The question in this section is which of 11 crystals that contain tin has an entropy at 298 K of 27 J/(K·mol of atoms), to within 1 J/(K·mol of atoms). The entropy at 298 K was calculated one candidate at a time with PET-OMAD-S in UPET. The table below gives the mean atomic mass of every candidate, which was known beforehand.

```
candidate              mean atomic mass (u)
Nb6SnSb (Pm-3)                        99.74
LiInSn (half-Heusler)                 80.16
ScAgSn (half-Heusler)                 90.51
Cd3SnSe4 (P4/mmm)                     96.48
Ta6SnSb (Pm-3)                       165.77
Li2ZnSnS4 (I-42m)                     40.78
Si2GeSnO8 (Cmmm)                      31.29
Zr3HfNi4Sn4 (P-43m)                   96.81
Mg2SnS3 (P-3m1)                       43.92
Hf3TiNi4Sn4 (P-43m)                  107.75
BaGaSnH (P3m1)                        81.69
```

Previous results indicate that, for crystals that contain tin, those with a higher mean atomic mass tend to have a higher entropy at 298 K as well. I used this to select the candidates.

For the first candidate, Cd3SnSe4, the entropy at 298 K is 46 J/(K·mol of atoms).

As this is too high, a crystal with a lower mean atomic mass was needed, and Si2GeSnO8, at 31.29 u, gives 13 J/(K·mol of atoms).

The last two results give a linear estimate of about 58.95 u for the mean atomic mass. Among those left, Mg2SnS3 comes nearest at 43.92 u, and its result is 31 J/(K·mol of atoms).

Based on a straight line through the last two results, the mean atomic mass needed is about 41.11 u. The closest remaining candidate is Li2ZnSnS4 (40.78 u), giving 27 J/(K·mol of atoms).

This is close enough to 27 J/(K·mol of atoms) to meet the tolerance, so this crystal is the one that was wanted.